Calculations with PET-MAD-S 1.6, performed in UPET 0.3.1, are used to locate the share of Ga replaced by Al at which Ga5InN6 (Cm) has a shear modulus of 107 GPa, within 1 GPa. Within this study, a crystal can be computed at 0, 20, 60, 80 and 100 % only.

A first calculation at 100 % yields 112 GPa.

With the extreme setting of the first run giving too high a result, every remaining candidate lay on a single side of it. Of these, 80 % was tried next, and the calculation returned 110 GPa.

A linear estimate from the two most recent results points to roughly 50 %. The closest setting that can be used is 60 %, and it yields 107 GPa.

That is close enough to the target of 107 GPa, so the search stops after three runs.